### Crystals of space group R3 selected by formation energy

Calculations with SevenNet-l3i5 in SevenNet, carried out for one candidate at a time, are used to find which of 12 crystals of space group R3 has a formation energy of −0.618 eV/atom within 0.090 eV/atom. Each candidate's volume per atom has been determined in earlier calculations. The values are as follows.

| candidate | volume per atom (Å³) |
|---|---|
| Zr3Si3N8 | 11.9 |
| HfTiCd2O6 | 12.3 |
| Sc3Al4GaO12 | 9.9 |
| Lu2GaInO6 | 12.6 |
| Mg2GeSnSe6 | 24.4 |
| Al5InN6 | 11.4 |
| ScHfTiCuO6 | 11.8 |
| Pt4Bi7Sb | 26.2 |
| Li2NbPO6 | 10.0 |
| Co3PtSi4 | 11.8 |
| MgZnSi2O6 | 9.2 |
| In2GeSnO6 | 13.3 |

Earlier calculations on crystals of space group R3 indicate that volume per atom and formation energy mostly rise together: a larger volume per atom usually accompanies a higher formation energy. The candidates are chosen accordingly.

Calculated first, In2GeSnO6 has a formation energy of −1.425 eV/atom. As the result falls short of the target, the next candidate has a larger volume per atom. This is Mg2GeSnSe6, at 24.4 Å³, which gives −0.547 eV/atom. The result matches the target of −0.618 eV/atom within the tolerance, so this is the crystal that was looked for.